This section describes a search for the strain along [001] under uniaxial stress that brings the band gap of LaAlO3 (cubic perovskite) to 3.16 eV, within 0.02 eV. All runs use PBE in Quantum ESPRESSO 7.5. Runs can be carried out at 0, +1, +2 and +3 % only.

A first calculation is carried out at +3 %. It gives 3.00 eV. With the first run placed at the limit of the range and its value below the target, the choice of direction is fixed. The workflow proceeds to +1 %, for which the result is 3.32 eV.

The straight line through the two latest results crosses the target at about +2.0 %. Accordingly, the next run is made at +2 %, the closest available setting. It gives 3.16 eV. The deviation from 3.16 eV is within the tolerance. The search is therefore complete after three runs.